The biaxial strain in the (10-10) plane at which ZnGeO3 (R-3) attains a strain normal to the plane of 0.82 %, within 0.08 %, is sought through calculations with PBE in CP2K. Results are available solely for -1, -0.5, +0.5 and +1 %.

The first run, at +1 %, gives -0.78 %.

The value so far is too low. Since a crystal that is stretched in a plane usually gets thinner across it, the next run uses +0.5 %, which gives -0.38 %.

By a straight line through the two latest runs, the target lies at about -1.00 %, so -1 % is next, giving 0.79 %.

This is within the tolerance of the target, and the search ends.